# Solution: choosing the share of Ge replaced by Si that gives LaRu3Ge2 (P6/mmm) its wanted lattice parameter c

Using PBEsol in VASP 6.6.1, runs at several settings of share of Ge replaced by Si are made until the lattice parameter c of LaRu3Ge2 (P6/mmm) lies within 0.0080 Å of 3.7654 Å. The setting must be one of 0, 25, 50, 75 and 100 %, as no other runs are possible.

To begin, 50 % is tried, giving 3.6929 Å. That is too low, and one run alone does not show which way to go, so a second run is made at 0 %. It gives 3.7672 Å. That result is close enough to the target of 3.7654 Å, and the search stops after two runs.